We're looking through 12 films with (11-20) faces for an ionisation energy of 5.30 eV, with a tolerance of 0.08 eV. The ionisation energy of each candidate is calculated with PBEsol in VASP as we go.

So we start from what earlier calculations give for the band gap of each candidate:

```
candidate	crystal structure	film	band gap (eV)
SrIn2P2(11-20)	P6_3/mmc	4.1 Å	0.59
SrBi2O6(11-20)	P-31m	5.6 Å	0.90
ZnCd3Se2S2(11-20)	R3m	8.2 Å	1.63
Ga3In2Sb5(11-20)	R3m	8.9 Å	0.59
In2TeC(11-20)	R3m	7.9 Å	0.68
Al2SbP(11-20)	P3m1	8.2 Å	1.21
KBiS2(11-20)	R-3m	10.2 Å	1.19
AlBPN(11-20)	P3m1	4.7 Å	1.38
ZnBeS2(11-20)	R3m	7.2 Å	3.04
In2SbAs(11-20)	P3m1	8.9 Å	0.96
ScZnAlO4(11-20)	R3m	4.9 Å	2.44
MgZnCd2S4(11-20)	P3m1	8.0 Å	2.23
```

Going by earlier results for films with (11-20) faces, those whose band gap is larger mostly have an ionisation energy that is higher. That steers the next pick.

The search opens with MgZnCd2S4(11-20), with an ionisation energy of 6.15 eV.

The result exceeds the target, and the search turns to a smaller band gap. The choice is ZnCd3Se2S2(11-20), at 1.63 eV, which yields 5.88 eV.

The value is too high. A crystal with a smaller band gap is taken next, KBiS2(11-20) (1.19 eV), and gives 4.38 eV.

From a straight line through the last two results, we'd want a band gap around 1.46 eV. That points to AlBPN(11-20) (1.38 eV), with a result of 5.43 eV.

A straight line through the last two results puts the target at a band gap of about 1.36 eV. Of the candidates left, Al2SbP(11-20) is nearest, at 1.21 eV, and gives 5.14 eV.

Between 1.21 eV and 1.38 eV: that's the band gap the wanted crystal should have, judging by the results and the rule we followed. Unfortunately, none of the untried candidates has a band gap in that interval, so there's nothing left to pick. Of the five runs we made, the one that got nearest was for AlBPN(11-20), at 5.43 eV.